Question: which biaxial strain in the (0001) plane gives TaWSi2C4 (P3m1) a volume per atom of 11.81 Å³, within 0.02 Å³? It is answered by runs with PET-OMat-S in UPET. Runs can be done only at -2.4, -1.6, -0.8 and 0 %.

To begin, −2.4 % is tried, giving 11.67 Å³. Here the value is too low. It is known that stretching a crystal usually gives it more volume, so −1.6 % is chosen next. The run gives 11.80 Å³. This is within the tolerance, so the search ends here.